Goal: find the biaxial strain in the (111) plane at which ZnNi2O4 (spinel) has a mean nearest-neighbour distance of 1.995 Å (±0.001 Å). All runs used MACE-MPA-0 in MACE 0.3.16. Runs are only available at 0, +1.2, +2.4 and +3.6 %.

The first run, at 0 %, gives 1.974 Å. So far the result is too low. Because stretching a crystal usually moves its atoms apart, the setting moves to +2.4 %, which gives 1.989 Å. A straight line through the last two runs reaches the target at about +3.4 %. The nearest available setting is +3.6 %, which gives 1.995 Å. Close enough to 1.995 Å, so that ends the search after three runs.